**MgO (rock salt): setting the transverse strain by strain along [001] under uniaxial stress**

Calculations with rigid-ion Morse, run in LAMMPS 22 Jul 2025, are used to find the strain along [001] under uniaxial stress at which MgO (rock salt) has a transverse strain of −0.529 % to within 0.050 %. Runs can be performed only at -2, -1, +1 and +2 %.

The first run, at +1 %, gives −0.255 %. Current value: too high. As a crystal that is stretched in one direction usually shrinks across it, the search turns to +2 %, which returns −0.496 %. The result is close enough to the target, and no further runs are needed.